Selecting from crystals that contain molybdenum by Fermi velocity

The task is to find, among 14 crystals that contain molybdenum, a crystal whose Fermi velocity is 6.167 ×10⁵ m/s to within 0.100 ×10⁵ m/s. Candidates are computed one by one with PBE in ABINIT. The following table collects the mean nearest-neighbour distance of the candidates, as found in earlier calculations.

| candidate | mean nearest-neighbour distance (Å) |
|---|---|
| WMo (R-3m) | 2.73 |
| Al2Mo (P6/mmm) | 2.60 |
| WMo (CsCl type) | 2.75 |
| RuMo (WC type) | 2.74 |
| TiMo3 (Cmmm) | 2.72 |
| TiMo (CsCl type) | 2.74 |
| MoN (rock salt) | 2.17 |
| MoC (zinc blende) | 2.03 |
| TaWMo (P3m1) | 2.77 |
| MoC (WC type) | 2.20 |
| MoP (WC type) | 2.46 |
| NbWMo2 (P2/m) | 2.76 |
| TaNbMo (P3m1) | 2.78 |
| NbMo (Cmmm) | 2.78 |

We choose with a rule drawn from earlier results for crystals that contain molybdenum: a larger mean nearest-neighbour distance mostly means a higher Fermi velocity.

We start with NbWMo2, whose Fermi velocity comes out as 7.183 ×10⁵ m/s. That is too high, so next we take a crystal with a smaller mean nearest-neighbour distance: Al2Mo, whose mean nearest-neighbour distance is 2.60 Å. It gives 3.892 ×10⁵ m/s. Fitting a straight line to the last two results gives a mean nearest-neighbour distance of about 2.71 Å for the target. The best match left is TiMo3, with 2.72 Å, and it gives 4.262 ×10⁵ m/s. That is too low, so next we take a crystal with a larger mean nearest-neighbour distance: WMo (CsCl type), whose mean nearest-neighbour distance is 2.75 Å. It gives 6.227 ×10⁵ m/s. So this crystal is the answer, matching 6.167 ×10⁵ m/s closely enough.